### Finding the biaxial strain in the (0001) plane that sets the density of Si2GeC (R3m)

This search looks for the biaxial strain in the (0001) plane at which the density of Si2GeC (R3m) comes to 3.474 g/cm³, within 0.020 g/cm³. Each run uses PBE in VASP 6.6.1. Only the values 0, +1.5, +3 and +4.5 % can be sampled in the calculations.

A first run at 0 % yields 3.611 g/cm³. The last value was too high. It is known that stretching a crystal usually lowers its density. This points to +1.5 % as the next setting. The run gave 3.523 g/cm³. From a straight line through the last two points, the target lies at about +2.3 %. The run at +3 % gives 3.437 g/cm³. The results for +1.5 % and +3 % lie on either side of the target of 3.474 g/cm³. These settings are neighbours. Neither is within the tolerance, so no setting fits. The nearest result is 3.437 g/cm³, from +3 %. Between the two, a straight line reaches the target at about +2.4 %.